I looked for the pressure at which Si5Ge2 (Cm) has a lattice parameter a of 16.8921 Å, allowing 0.0090 Å either way, using PBEsol in GPAW 26.7.0. Only the settings 0, 1, 2 and 3 GPa can be run, and no values in between.

At 0 GPa, the first calculation gave 16.9541 Å. It is known that pressure usually shortens the lattice parameters. As the value was too high, the next run used 2 GPa, and the result was 16.8304 Å.

On a straight line through the two latest runs, the target falls at about 1.0 GPa. The run at 1 GPa, the closest available, gave 16.8906 Å. With this result the target is met within the tolerance, after three runs.